Using the unnamed code with HSE06, a series of runs is made to locate the strain along [111] under uniaxial stress at which the Fermi velocity of CoSi2 (fluorite) matches 9.856 ×10⁵ m/s to within 0.020 ×10⁵ m/s. Calculations can be run only at the following settings: -3, -2, -1 and 0 %.

A first calculation at -1 % returns 9.777 ×10⁵ m/s. Since the result falls short of the target and one run alone cannot indicate the direction, a second run at -2 % is made. This gives 9.660 ×10⁵ m/s. The last two points, joined by a straight line, meet the target at around -0.3 %. Taking the nearest available setting, 0 %, the result is 9.863 ×10⁵ m/s. With this the target of 9.856 ×10⁵ m/s is met to within tolerance, and no further runs are needed.

The following table sets out all of the runs above, in the order in which they were performed.

```
strain (%)  mean Fermi velocity (×10⁵ m/s)
-1                                   9.777
-2                                   9.660
0                                    9.863
```